We search 10 crystals of space group Pmn2_1 that contain arsenic for a minimum optical phonon frequency of 81.52 cm⁻¹, within 3.00 cm⁻¹. Each candidate is calculated in turn with MACE-MPA-0 in MACE 0.3.16.

The table below gives the mean nearest-neighbour distance of every candidate. These values come from earlier calculations.

| candidate | mean nearest-neighbour distance (Å) |
|---|---|
| Mo2AsP | 2.49 |
| Al2SbAs | 2.52 |
| InNi2As | 2.45 |
| RuAsP | 2.36 |
| AlNi2As | 2.37 |
| GaNiPdAs | 2.43 |
| AlInAsP | 2.44 |
| AlPtIrAs | 2.54 |
| GaInAsP | 2.45 |
| InPt2As | 2.61 |

Earlier work on crystals of space group Pmn2_1 that contain arsenic shows a trend. A larger mean nearest-neighbour distance mostly comes with a lower minimum optical phonon frequency. The next candidate is chosen with this in mind.

1. The first candidate is AlPtIrAs. Its minimum optical phonon frequency comes out at 58.15 cm⁻¹.
2. This lies below the target. We therefore try Mo2AsP, whose mean nearest-neighbour distance is smaller, at 2.49 Å. Its result is 121.31 cm⁻¹.
3. By a straight line through the last two results, the target needs a mean nearest-neighbour distance of about 2.52 Å. We pick Al2SbAs, whose mean nearest-neighbour distance of 2.52 Å is closest. It gives 63.07 cm⁻¹.

The search aimed at 81.52 cm⁻¹. From the results and the guiding rule, the mean nearest-neighbour distance of the wanted crystal should fall between 2.49 Å and 2.52 Å. No untried candidate lies there. The value for Al2SbAs, 63.07 cm⁻¹, came closest. The search therefore ended without a result.